At which pressure does GaSbTeSe2 (R3m) reach a volume per atom of 23.076 Å³, within 0.100 Å³? We answer that by running LDA calculations in CP2K. We can only run it at 0, 2, 4 and 8 GPa, so those are the settings to pick from.

We start at 0 GPa and get 24.622 Å³. We know that pressure lowers the volume per atom. With the current value too high, the sensible next step is 2 GPa, and that gives 23.724 Å³. If you draw a straight line through the last two points, it reaches the target near 3.4 GPa. So we go to 4 GPa, the closest available, and get 23.032 Å³. This is close enough to 23.076 Å³, within the tolerance, so the search is done after three runs.